This section determines the biaxial strain in the (100) plane that brings the maximum atomic spin moment of MnCo2WP2 (Pmn2_1) to 2.677 μB within 0.010 μB. The calculations use PBEsol in Quantum ESPRESSO. Our calculations admit no settings other than 0, +1, +2 and +3 %.

We start the search at +3 %, which gives 2.805 μB.

An extreme setting starts the search, and its result exceeds the target. This leaves candidates on one side only. Among them, +1 % comes next and gives 2.679 μB.

The result is close enough to the target of 2.677 μB, so no further run is needed.